At which strain along [111] under uniaxial stress does the mean nearest-neighbour distance of ZnS (zinc blende) reach 2.314 Å, within 0.001 Å? Calculations with AM05 in SIESTA 5.4.2 can answer this. Runs were possible at a fixed set of settings only. These were -1, -0.5, 0, +0.5 and +1 %.

We start at −0.5 %. The result is 2.317 Å.

It is known that stretching a crystal usually moves its atoms apart. With the value too high, the search turns to −1 %. The result there is 2.314 Å. The target is reached, and the search ends after two runs.